We search for the share of In replaced by Ga at which the lattice parameter a of In6Te2Se3S (single layer) reaches 6.76 Å within 0.02 Å, using PET-OMat-S calculations in UPET 0.3.1. The available settings are limited to 0, 16.7, 66.7, 83.3 and 100 %.

We start at 0 % and obtain 7.21 Å. Because the first run already sits at the end of the available range and its result is too high, the search continues on the one remaining side with 66.7 %, which yields 6.91 Å. Since the previous step falls short, we proceed in the same direction to 100 %, which yields 6.75 Å. The search therefore ends after three runs, since the result falls within the tolerance. We interpolate between the calculated points and find that exactly 6.76 Å lies near 97.9 %.